Using PBE in SIESTA, we searched for the thickness of a film with (100) faces at which the mean nearest-neighbour distance of ZrCo2Si2 (I4/mmm) equalled 2.335 Å within 0.001 Å. The available settings were 3.7, 5.6, 7.4 and 9.3 Å, and no calculations were made between or beyond them.

The first run, at 9.3 Å, gave 2.361 Å. With the first run at the end of the available range and its result too high, every remaining candidate lay on one side. We took 7.4 Å next and obtained 2.355 Å. Moving the right way but not far enough, we took a further step to 5.6 Å. It gave 2.347 Å. That step moved in the right direction but fell short, so we went on to 3.7 Å and obtained 2.334 Å. The value was within the tolerance of the target, which ended the search.